Calculations with PBEsol in the unnamed code were used to determine at which strain along [100] under uniaxial stress the transverse strain of ZnSb (Pbca) came to -0.488 %, within 0.050 %. Only the settings -2, -1, +1 and +2 % were available for the runs.

Starting at +1 %, the first result was -0.258 %. At this stage the result was too high. It is known that a crystal that is stretched in one direction usually shrinks across it, so the search moved to +2 %. There the value was -0.511 %. Since this fell within the tolerance, the search stopped after two runs. According to an interpolation between the runs, exactly -0.488 % corresponded to about +1.91 %.